Using HSE06@PBE in GPAW, we calculate the ionisation energy of one candidate after another from 14 films with (11-20) faces until one comes within 0.20 eV of 5.76 eV. The geometries were not relaxed with the method used here but beforehand with LDA.

Each candidate's band gap, known from earlier work of this kind, is given in the table that follows.

| candidate | crystal structure | film | band gap (eV) |
|---|---|---|---|
| MgGeO3(11-20) | R-3 | 4.9 Å | 4.48 |
| Ba2PCl(11-20) | R-3m | 4.6 Å | 1.88 |
| MgSnSeS(11-20) | R3m | 7.8 Å | 1.92 |
| Zn2TeSe(11-20) | P3m1 | 8.2 Å | 2.89 |
| Ga2AsP(11-20) | R3m | 5.8 Å | 0.80 |
| Li2ZrMoO6(11-20) | R-3 | 5.1 Å | 5.33 |
| Li2NbBiO6(11-20) | R-3 | 5.1 Å | 2.81 |
| LiNbO3(11-20) | R3c | 5.1 Å | 5.50 |
| LiGaO2(11-20) | R-3m | 7.2 Å | 4.23 |
| CsICl2(11-20) | R-3m | 12.0 Å | 3.28 |
| GaBSbAs(11-20) | R3m | 7.6 Å | 1.15 |
| ZnCdSe2(11-20) | R3m | 8.1 Å | 2.55 |
| SrHfN2(11-20) | R-3m | 9.9 Å | 1.71 |
| MgZnO2(11-20) | R-3m | 5.9 Å | 2.84 |

For films with (11-20) faces, previous results indicate that the ionisation energy is mostly higher where the band gap is larger. The search makes use of this when choosing the next crystal.

The search begins with Li2ZrMoO6(11-20), for which the calculation gives 8.15 eV. That is too high, so the next candidate is a crystal with a smaller band gap: CsICl2(11-20), whose band gap is 3.28 eV. It gives 6.46 eV. The last two results, taken on a straight line, point to a band gap of about 2.43 eV. We therefore take ZnCdSe2(11-20), whose band gap of 2.55 eV is nearest, and obtain 6.28 eV. Since the value exceeds the target, the next candidate should have a smaller band gap. This is MgSnSeS(11-20), at 1.92 eV, which yields 5.03 eV. The search ends here without a match. Judging by the results so far and the rule that guided the search, the crystal sought should have a band gap between 1.92 eV and 2.55 eV, yet none of the candidates still untried falls in that range. The closest result was that of ZnCdSe2(11-20), at 6.28 eV.